At which strain along [0001] under uniaxial stress does the transverse strain of Si8Ge3Sn (P3m1) reach −0.580 %, within 0.050 %? We answer this with GFN1-xTB calculations in tblite. We can run the calculations only at -2, -1, +1 and +2 %.

We start at −2 % and get 0.544 %.

With the value too high, we turn to +1 %, because a crystal that is stretched in one direction usually shrinks across it. This run gives −0.274 %.

The linear estimate from the last two runs points to about +2.1 %, so we run the nearest setting, +2 %, and get −0.547 %.

This meets the target of −0.580 % within the tolerance, which ends the search after three runs.

The table gives the full list of runs in the order in which they were made.

| strain (%) | transverse strain (%) |
|---|---|
| −2 | 0.544 |
| 1 | −0.274 |
| 2 | −0.547 |